Among 11 films with (11-20) faces that contain arsenic, we look for one with an ionisation energy within 0.03 eV of 5.90 eV. Calculations with HSE06 in VASP are run for one candidate at a time. Before these calculations, the structures had been relaxed with r2SCAN. We begin from earlier calculations, which give the following band gap for the candidates.

```
candidate            crystal structure    film  band gap (eV)
GaIn2Sb2As(11-20)                 P3m1   6.6 Å           0.81
Al2In3As3P2(11-20)                 R3m   6.2 Å           1.20
AlGa2Sb2As(11-20)                 P3m1   6.4 Å           0.75
Sr2Au2AsP(11-20)                 P-6m2   8.8 Å           1.02
Ga2In3Sb2As3(11-20)                R3m   8.6 Å           1.42
Ga4BSb2As3(11-20)                  R3m   6.0 Å           0.55
In2SbAs(11-20)                    P3m1   6.7 Å           1.33
Al3GaBiAs3(11-20)                  R3m   4.1 Å           2.30
Al4SbAsP2(11-20)                   R3m   4.1 Å           2.66
Ga2BAs3(11-20)                    P3m1   3.9 Å           2.40
GaAlAs2(11-20)                     R3m  10.0 Å           1.41
```

The choice is guided by earlier results for films with (11-20) faces that contain arsenic, in which a larger band gap mostly comes with a higher ionisation energy. We begin with Al4SbAsP2(11-20). Its ionisation energy comes out as 6.11 eV. This is too high, so the next candidate should have a smaller band gap: Ga2BAs3(11-20), with 2.40 eV. It gives 5.89 eV. This is the crystal we were looking for, so the search ends here.